**Search among crystals of space group C2/m for a specified Debye temperature**

This memo reports a search among 11 crystals of space group C2/m for one with a Debye temperature of 464 K, to within 20 K. Candidates are calculated one after another with PET-MAD-S 1.6 using UPET 0.3.1. The table below lists the volume per atom of each candidate, taken from earlier calculations.

```
candidate,volume per atom (Å³)
Mg5Al2,21.098
CaMg2AsN,21.337
Y2Sc3N5,12.686
Mg2ZnC3N6,10.769
Sn6Te2Se3S,28.696
Sc3In2N5,11.816
TiGa6W,14.937
Hf6C5,13.603
Y2ScInN4,13.301
Pb6Te2SeS3,29.905
Pb5Te4Se,34.010
```

Guided by earlier results for crystals of space group C2/m, where a larger volume per atom mostly came with a lower Debye temperature, the search picks candidates accordingly.

The first candidate is Y2ScInN4, and its Debye temperature comes out as 575 K. With the result too high, the search moves to TiGa6W, whose volume per atom is 14.937 Å³, a larger value. It yields 372 K. Drawing a straight line through the last two points places the target near a volume per atom of 14.196 Å³. Hf6C5 (13.603 Å³) is nearest among those left and gives 471 K. This is the crystal the search was looking for, so it ends here.